TiN (WC type): thickness of a film with (11-20) faces required for a target mean nearest-neighbour distance

The mean nearest-neighbour distance of TiN (WC type) is to be brought to 2.031 Å (tolerance 0.003 Å) by varying the thickness of a film with (11-20) faces. Each run uses PBEsol in VASP. Settings that can be run are limited to 5.7, 7.2, 8.6 and 10.1 Å.

First run at 5.7 Å: 1.985 Å.

The starting setting was the end of the available range, and its value was too low. The search can move in one direction only. Next: 8.6 Å, giving 2.031 Å. That meets the target 2.031 Å within tolerance. Search stopped after two runs.